We seek the share of As replaced by P at which Ga4InAs5 (I-4) has a formation energy of -0.286 eV/atom, within 0.004 eV/atom. The answer comes from PBEsol calculations in VASP. The calculations can be done at 0, 20, 60, 80 and 100 % only.

At 60 %, the first run yields -0.326 eV/atom. This value is too low. With only one run, the direction is open. A second run at 100 % gives -0.358 eV/atom. This moved away from the target. We turn to the other side, at 20 %. The result is -0.297 eV/atom. Drawing a straight line through the last two results gives about 6 %. The run at 0 %, the nearest setting, yields -0.286 eV/atom. This meets the target of -0.286 eV/atom within the tolerance. The search ends after four runs.